Using PBE+D3(BJ) in VASP, the volume per atom of 10 crystals of space group Amm2 is calculated one candidate at a time until one lies within 0.300 Å³ of 22.055 Å³. Each candidate's mean atomic mass is known beforehand and is given here.

| candidate | mean atomic mass (u) |
|---|---|
| GaB5P3N3 | 22 |
| In2B4P3N3 | 34 |
| Zr2HfTiS8 | 55 |
| MgGeO2 | 32 |
| Al3Ga3P2N4 | 34 |
| Al3Ga3As2N4 | 41 |
| GaAgSeS | 72 |
| GaAlN2 | 31 |
| ScB7N8 | 15 |
| Al3Ga3Sb2N4 | 49 |

Since earlier results for crystals of space group Amm2 mostly pair a higher mean atomic mass with a larger volume per atom, the candidates are chosen accordingly.

1. The first candidate is Al3Ga3P2N4, with a volume per atom of 13.981 Å³.
2. This lies below the target. With its higher mean atomic mass of 55 u, Zr2HfTiS8 is calculated next and gives 22.048 Å³.

This crystal satisfies the tolerance and is the one looked for, and the search concludes after two runs.